At which strain along [11-20] under uniaxial stress does the density of Ni2SbAs (P-6m2) reach 8.25 g/cm³, to within 0.01 g/cm³? Calculations with r2SCAN in the unnamed code are used to find out. The choice of settings is limited to -1.5, 0, +1.5 and +3 %, and no further values can be calculated.

Starting at +1.5 %, we obtain 8.29 g/cm³. So far the result is too high. Given that stretching a crystal usually lowers its density, the setting on the side indicated is +3 %, and it yields 8.25 g/cm³. The result falls within the tolerance, so no further runs are needed. In all, two runs were made.